This entry records a search for the biaxial strain in the (001) plane that brings the minimum direct gap of BiF3 (Pnma) to 5.80 eV, with a tolerance of 0.01 eV. Each run uses HSE06@PBE in GPAW. Structural relaxation was carried out separately, with PBE, before these values were calculated. Calculations are available only at -4.5, -3, -1.5 and 0 %.

The initial calculation, at 0 %, returns 5.97 eV.

With the first result too high at an end of the range, only one side of the settings was left to try. Setting -1.5 % came next and yielded 5.91 eV.

A straight line through the last two runs reaches the target at about -4.3 %. The nearest available setting is -4.5 %, which gives 5.81 eV.

This lies within the tolerance, so the search ends here.